# Matching a target work function within films with (10-10) faces that contain phosphorus

Problem: from 11 films with (10-10) faces that contain phosphorus, find a crystal with a work function of 4.0 eV (tolerance 0.1 eV). The work function is computed with PBEsol in VASP for one candidate at a time.

Earlier calculations have already determined the mean nearest-neighbour distance of each candidate. These values are listed here.

\begin{tabular}{lrrr}
\hline
candidate & crystal structure & film & mean nearest-neighbour distance (Å) \\
\hline
InB2P3(10-10) & – & 8 Å, In at the surface & 2.06 \\
MoP(10-10) & NiAs type & 8.3 Å & 2.37 \\
ZrTaNbP3(10-10) & – & 10 Å, Zr at the surface & 2.53 \\
ZrMoP(10-10) & P-62m & 17.9 Å & 2.55 \\
Ta2NbP3(10-10) & – & 10 Å, Ta at the surface & 2.48 \\
HfMoP(10-10) & P-62m & 11.9 Å & 2.54 \\
Ta2WPN2(10-10) & – & 9 Å, P at the surface & 2.13 \\
GaB2P3(10-10) & – & 8 Å, Ga at the surface & 2.02 \\
Al2PN(10-10) & R-3m & 4.5 Å & 2.06 \\
WP(10-10) & wurtzite & 5.2 Å & 2.44 \\
AlIn2P3(10-10) & P-3m1 & 6.5 Å & 2.53 \\
\hline
\end{tabular}

For films with (10-10) faces that contain phosphorus, earlier results suggest that a larger mean nearest-neighbour distance usually comes with a smaller work function, so the choice follows that trend.

For AlIn2P3(10-10), chosen first, the result is 4.3 eV. The result is above the target. The next candidate should have a larger mean nearest-neighbour distance, and ZrMoP(10-10) (mean nearest-neighbour distance 2.55 Å) gives 3.8 eV. The result is below the target. The next candidate should have a smaller mean nearest-neighbour distance, and HfMoP(10-10) (mean nearest-neighbour distance 2.54 Å) gives 4.0 eV. Its result lies within the tolerance, so this is the crystal that was looked for.